Goal: find, among 12 crystals of four elements, a crystal whose minimum direct gap is 4.744 eV give or take 0.080 eV. Method: HSE06@PBE, code: GPAW 26.7.0, one crystal per run. We did not relax the structures again here. They come from an earlier relaxation with rev-vdW-DF2.

We have the mean atomic mass for all candidates in hand. Here it is.

| candidate | structure | mean atomic mass (u) |
|---|---|---|
| LiH2NO3 | P2_1/c | 10 |
| ZnGe2SnO4 | Cm | 49 |
| Sn4AsClF4 | Cm | 66 |
| Ge3PbSe2S2 | Imm2 | 81 |
| WMoTe3Se | C2/m | 124 |
| Ag2PbSbI | P3m1 | 134 |
| WMo3Te5S3 | Pm | 100 |
| InAgBrCl | Amm2 | 85 |
| PtSnSe2S2 | P3m1 | 89 |
| GaInBN3 | Cmcm | 40 |
| ZrSnSe2S2 | P3m1 | 72 |
| SnPbTeS | R3m | 121 |

For crystals of four elements, earlier results show a minimum direct gap that is mostly smaller where the mean atomic mass is higher. We let this guide which candidate to try. The first candidate is Ag2PbSbI. Its minimum direct gap comes out as 1.145 eV. Since we fell short, we look for a lower mean atomic mass. LiH2NO3, at 10 u, gives 4.757 eV. The result lies within the tolerance, so this crystal is the one we wanted.